**Finding the biaxial strain in the (10-10) plane at which CdHgTeS (R3m) reaches a given strain normal to the plane**

Aim: find the biaxial strain in the (10-10) plane at which CdHgTeS (R3m) has a strain normal to the plane of -0.97 % (tolerance 0.10 %). Method: Stillinger-Weber, run in LAMMPS. We are restricted to -1.5, -0.75, +0.75 and +1.5 %. Any other setting cannot be run.

The first calculation, at +0.75 %, comes out at -0.71 %.

+1.5 % next, because the value is too high and a crystal that is stretched in a plane usually gets thinner across it. Result: -1.43 %.

The target of -0.97 % lies between the results of the neighbouring settings +0.75 % and +1.5 %. Both fall outside tolerance, so the search stops here. +0.75 % is the nearer, at -0.71 %. A straight line between them meets the target at roughly +1.02 %.